**Finding the pressure that gives Lu2Si2O7 (C2/m) a chosen density**

For Lu2Si2O7 (C2/m), the question is which pressure brings the density to 6.52 g/cm³ within 0.03 g/cm³. Calculations with HSE06 in the unnamed code were used to find out. Only a fixed set of settings was available for the calculations, namely 0, 4, 8, 12 and 16 GPa, so the answer has to be one of these.

At 0 GPa, the first calculation gives 6.20 g/cm³.

It is known that pressure raises the density. As the result up to this point was too low, this pointed towards 8 GPa, which gave 6.51 g/cm³. This lies close enough to the target of 6.52 g/cm³, and the search was therefore stopped after two runs.